Here we search 11 crystals with the cubic perovskite structure for a refractive index of 2.612. The tolerance is 0.040. We calculate one candidate after the other with PBE in the unnamed code. Earlier calculations give the minimum direct gap of each candidate. Here they are.

| candidate | minimum direct gap (eV) |
|---|---|
| CaHfO3 | 3.9 |
| BaTiO3 | 1.9 |
| CaLiF3 | 6.6 |
| SnPbO3 | 2.1 |
| SrHfO3 | 4.0 |
| KTaO3 | 2.8 |
| HfPbO3 | 2.5 |
| BaLiF3 | 6.7 |
| RbZnF3 | 4.9 |
| KZnF3 | 5.2 |
| PbTiO3 | 1.7 |

Among crystals with the cubic perovskite structure, a larger minimum direct gap mostly goes with a lower refractive index, according to earlier results. That helps us pick the next candidate.

Our first calculation is for SrHfO3. It gives 2.096. That is too low. So next we pick a crystal with a smaller minimum direct gap: SnPbO3, at 2.1 eV. It gives 2.511. We are below the target. So we look for a smaller minimum direct gap. PbTiO3, at 1.7 eV, gives 2.915. Draw a straight line through the last two results. It reaches the target near a minimum direct gap of 2.0 eV. The closest remaining candidate is BaTiO3 (1.9 eV), and it gives 2.591. This is the crystal we were looking for.